### Crystals that contain tungsten: screening by longitudinal speed of sound

For 12 crystals that contain tungsten, the longitudinal speed of sound is not yet known. The crystal that reaches 5.9 km/s, within 0.1 km/s, is located by calculating the candidates successively with PET-OMat-S in UPET. Listed below is the volume per atom of each candidate, as found in earlier calculations.

```
candidate	structure	volume per atom (Å³)
ZrWN2	Imm2	11.2
PdWS4	Imma	20.4
TaWMo2N2	P4mm	12.3
Co2RhW	P4/mmm	12.6
ZrMnOsW	I-4m2	15.6
TiTaW5Mo	R3m	16.3
WSiGe	I4mm	14.5
Hf2CrWN2	P4mm	12.6
TaAl10W	P312	15.8
WMoSi4	P2_1/m	13.6
Ta2W4Mo	R-3m	16.6
Ti2TaW5	I4/mmm	16.3
```

Earlier results for crystals that contain tungsten show that those with a larger volume per atom mostly have a lower longitudinal speed of sound. This guides the choice of candidates. The first calculation concerns ZrWN2, and the result is 7.0 km/s. As the result exceeds the target, the next candidate should have a larger volume per atom. WMoSi4, with 13.6 Å³, gives 7.3 km/s. This runs counter to the guiding tendency: WMoSi4 is further from the target than before. The volume per atom accounts for the result only in part, and the search continues. Since the value is too high, Ta2W4Mo is calculated next, its volume per atom (16.6 Å³) being larger. The result is 4.9 km/s. The last two results, joined by a straight line, suggest a volume per atom of about 15.3 Å³. Among the candidates not yet calculated, ZrMnOsW (15.6 Å³) is closest. It gives 4.7 km/s. The calculation for ZrMnOsW does not follow the rule of thumb, as the result moves away from the target. Other factors besides the volume per atom are evidently involved, and further candidates are considered. Being too low, this result points to a crystal with a smaller volume per atom. The choice falls on WSiGe (14.5 Å³), which yields 5.9 km/s. For WSiGe the result, 5.9 km/s, is within the required tolerance. The search is complete after five runs.